We look for the biaxial strain in the plane normal to [001] that gives GaN (zinc blende) a pressure of −1.80 GPa, to within 0.20 GPa. Each run is an r2SCAN calculation in the unnamed plane-wave code. We may pick from +0.5, +1, +1.5, +2, +2.5 and +3 %. No other setting can be run.

The search begins at +2 %, with a result of −3.40 GPa. Here the result is too low. It is known that stretching a crystal lowers the pressure in it. Following this, we try +1.5 %. It yields −2.59 GPa. By a straight line through the last two points, the target lies at about +1.01 %. The run at +1 %, the nearest setting, gives −1.76 GPa. It meets the tolerance. In total the search took three runs.